Our goal: tune the biaxial strain in the (100) plane until the mean nearest-neighbour distance of Ti4TaC5 (I4/mmm) comes to 2.1393 Å, to within 0.0020 Å. Each run is a PBE calculation done in SIESTA 5.4.2. The list of possible settings is short: -0.8, 0, +0.8 and +1.6 %. Nothing outside that list can be run.

At +1.6 %, our first calculation comes out at 2.1778 Å. The value so far is too high. We know that stretching a crystal usually moves its atoms apart, so the next setting should be on the side this points to. That is +0.8 %, and it gives 2.1673 Å. A straight line through the last two runs reaches the target at about -1.33 %. The nearest setting we can use is -0.8 %, and it gives 2.1402 Å. Close enough, so no further runs are needed.